Tuning the transverse strain of Cu3AuGe4 (P2/m) through the strain along [100] under uniaxial stress

Which strain along [100] under uniaxial stress brings the transverse strain of Cu3AuGe4 (P2/m) to -0.389 %, within 0.090 %? PBEsol calculations in GPAW give the answer. The only available settings are -3, -1.5, +1.5 and +3 %.

The first run, at -1.5 %, gives 0.440 %. Because a crystal that is stretched in one direction usually shrinks across it, a value that is too high points to +3 % as the next setting. It gives -0.871 %.

The linear estimate from the last two runs is about +1.3 %, so the next run is at +1.5 %, the nearest setting: -0.438 %. The result is within tolerance, which ends the search after three runs.